Here the aim is to find, among 10 point defects in crystals that contain aluminium, one with a maximum gap near the Fermi level of 0.793 eV, within 0.060 eV. The calculations use r2SCAN in VASP 6.6.1 and cover one candidate at a time. Below, the distance to the site's neighbours of each candidate is given. All values stem from earlier calculations.

| candidate | crystal structure | defect | mean distance to neighbours (Å) |
|---|---|---|---|
| Sc4AlN5 | I4/m | Sn-doped, cell of 30 atoms | 2.22 |
| Al3BiSbAs | P3m1 | Ga-doped, cell of 24 atoms | 2.60 |
| AlAs | zinc blende | 25% Sn | 2.68 |
| AlGa3Sb4 | R3m | Sn-doped, cell of 32 atoms | 2.84 |
| GaAlN2 | R-3m | 12.5% Ge | 2.12 |
| AlInAs2 | R3m | 7.14% Sn | 2.69 |
| Al3SbAs2 | P3m1 | P-doped, cell of 24 atoms | 2.39 |
| Al4As3P | P-43m | Ni-doped, cell of 32 atoms | 2.35 |
| Sr2NbAlO6 | Fm-3m | S-doped, cell of 40 atoms | 2.24 |
| Al2AsP | P3m1 | S-doped, cell of 48 atoms | 2.45 |

Earlier work on point defects in crystals that contain aluminium gives a rule. A larger distance to the site's neighbours mostly means a smaller maximum gap near the Fermi level. The search follows this rule.

1. First, S-doped Al2AsP is calculated. The result is 1.339 eV.
2. The result is too high. The next candidate is AlAs with 25% Sn, with a larger distance to the site's neighbours of 2.68 Å. It gives 0.757 eV.

This is the crystal that was looked for. The search ends here.